**Finding the pressure that gives LiAg3H4F8 (R-3m) a chosen density**

Using PBEsol in Quantum ESPRESSO 7.5, we look for the pressure that brings the density of LiAg3H4F8 (R-3m) to 4.20 g/cm³, within 0.03 g/cm³. We can run calculations at 0, 1.5, 3 and 6 GPa and at no other settings.

At 6 GPa, the first value obtained is 4.55 g/cm³. The current value is too high. It is known that pressure raises the density, so 1.5 GPa is the sensible next step. The run at 1.5 GPa gives 4.19 g/cm³. This meets the target of 4.20 g/cm³ within the tolerance, so no further runs are needed.